Finding the strain along [0001] under uniaxial stress that gives WMoN2 (P-3m1) a chosen density

Here we look for the strain along [0001] under uniaxial stress at which the density of WMoN2 (P-3m1) equals 12.619 g/cm³, within 0.005 g/cm³, based on PET-OMat-S calculations in UPET. Runs are available only at the following settings: 0, +0.5, +1 and +1.5 %.

At +0.5 %, the starting point, the result is 12.587 g/cm³.

The value so far is too low. Since stretching a crystal usually lowers its density, the next setting to try is 0 %, and it gives 12.621 g/cm³.

This is close enough to 12.619 g/cm³, so no further runs are needed.

To hit 12.619 g/cm³ exactly, interpolation between the runs gives a setting of about +0.029 %.